# Search among crystals of three elements for a target Young's modulus

Among 11 crystals of three elements, one with a Young's modulus of 263.52 GPa, within 5.00 GPa, is sought. The Young's modulus is calculated for one candidate after another with PET-OMAD-S in UPET 0.3.1.

For each candidate, the mean nearest-neighbour distance from earlier calculations is shown in the table.

```
candidate     structure  mean nearest-neighbour distance (Å)
Si2SnC             Pmm2                               2.1126
Hg2TeS              R3m                               2.6098
CaCdF4           P4/mmm                               2.3410
ZrNiSn     half-Heusler                               2.6275
Be4TeS3           P-43m                               2.1635
CsYS2              R-3m                               2.9146
Al5P4N             Imm2                               2.1854
MoSe2O9            Cmmm                               1.8052
InTlPt     half-Heusler                               2.7992
LuMg3Sc2          P-3m1                               3.0991
Pt4Si3Ge         Pmc2_1                               2.4319
```

Earlier results for crystals of three elements indicate that a larger mean nearest-neighbour distance mostly comes with a lower Young's modulus, and the candidates are chosen with this in mind.

The first candidate is Si2SnC, for which a Young's modulus of 78.45 GPa is obtained. Too low a value is obtained, so the search moves to a smaller mean nearest-neighbour distance. For MoSe2O9, with 1.8052 Å, the result is 263.63 GPa. With this result, the search is concluded. This crystal meets the target.